### Matching a wanted change in volume per atom within indium-doped crystals

Which of 11 indium-doped crystals has a change in volume per atom of 0.9 %, within 0.2 %? The change in volume per atom is calculated for one candidate at a time with SevenNet-0 in SevenNet 0.13.0. For each candidate, the distance to the site's neighbours is already known from previous calculations:

```
candidate    crystal structure                                                               defect  mean distance to neighbours (Å)
Li5Tl2                    R-3m                                           In-doped, cell of 28 atoms                            3.062
Mg2Al3GaO8                C2/m                                           In-doped, cell of 28 atoms                            2.164
TaNbAl6                   C2/m                                           In-doped, cell of 48 atoms                            2.905
Cd4TeSe2S                 P3m1                                           In-doped, cell of 32 atoms                            2.659
Y2Al3SiSn                   Cm                                           In-doped, cell of 28 atoms                            2.960
MgCu2                     R-3m  In-doped, −1.5% biaxial strain in the (111) plane, cell of 24 atoms                            2.935
AlCu                   WC type                                           In-doped, cell of 36 atoms                            2.876
CdPb2SeS2                 P3m1                                           In-doped, cell of 24 atoms                            2.811
Si3Ge                     P3m1                                           In-doped, cell of 64 atoms                            2.570
Ge7C                      P3m1                                           In-doped, cell of 32 atoms                            2.167
Sr2AlGa3Au4               C222                                           In-doped, cell of 30 atoms                            2.899
```

Within indium-doped crystals, earlier results link a larger distance to the site's neighbours to a smaller change in volume per atom in most cases. This points the search to the next candidate.

Starting with In-doped MgCu2, we obtain a change in volume per atom of 0.3 %.

The result is below the target. We turn to In-doped CdPb2SeS2, whose distance to the site's neighbours is smaller at 2.811 Å, and obtain 0.4 %.

The last two results, joined by a straight line, reach the target at a distance to the site's neighbours of about 2.191 Å. Next comes In-doped Ge7C, the closest left at 2.167 Å, which gives 1.2 %.

The last value is too high. A larger distance to the site's neighbours points to In-doped Si3Ge, at 2.570 Å, which gives 0.8 %.

Its value matches the target of 0.9 % within the tolerance, so this is the crystal the search looked for.